# On finding a specified minimum direct gap among sheets that contain sulfur

Calculations with r2SCAN+rVV10 in VASP are used to find, among 9 sheets that contain sulfur, one with a minimum direct gap of 1.96 eV within 0.07 eV. Each calculation treats a single candidate. The following table lists the candidates together with their mean nearest-neighbour distance, taken from earlier calculations.

```
candidate                   form  mean nearest-neighbour distance (Å)
Pt2SnS6             single layer                                2.409
MoTeS               single layer                                2.523
GeSb2S4             single layer                                2.639
Sn2SeS                  2 layers                                2.625
WS2        turned 180°, S over W                                2.408
Al2SeS              single layer                                2.377
GeSb2Te3S           single layer                                2.895
ZrHfSn2S8           single layer                                2.538
Pt2Se3S             single layer                                2.453
```

For sheets that contain sulfur, previous calculations indicate that the minimum direct gap is mostly smaller where the mean nearest-neighbour distance is larger. The candidates are selected on this basis.

The first candidate is MoTeS, whose minimum direct gap comes out as 1.51 eV.

The value lies below the target. Choosing a smaller mean nearest-neighbour distance, the next candidate is WS2 at 2.408 Å, giving 1.93 eV.

This is the crystal that was looked for, and the search stops here.